Calculations with PBE in SIESTA were used to locate the biaxial strain in its plane at which the work function of C (single layer) came to 4.63 eV, within 0.02 eV. Only the settings 0, +1.2, +2.4 and +4.8 % were available for the calculations.

At 0 %, the initial run resulted in 4.45 eV.

Since the opening run at an outermost setting fell short of the target, the search continued on the one remaining side, with +2.4 %, which yielded 4.63 eV.

With this value within the tolerance, the search ended.